### Maximum atomic spin moment of Fe2TeO6 (P4_2/mnm) as a function of thickness of a film with (001) faces

The question addressed is at which thickness of a film with (001) faces the maximum atomic spin moment of Fe2TeO6 (P4_2/mnm) comes to 4.122 μB, within 0.002 μB. It is answered with PBE+U calculations in GPAW. The geometries used here were obtained from an earlier relaxation with PBE. Runs are restricted to 4.5, 9, 13.4 and 17.9 Å.

A first run is made at 4.5 Å and gives 3.988 μB. 13.4 Å was chosen next and gave 4.121 μB. It was selected because the first run, made at an extreme setting, gave a value that was too low, which leaves only the settings on one side. The tolerance is met, and the search is concluded after two runs.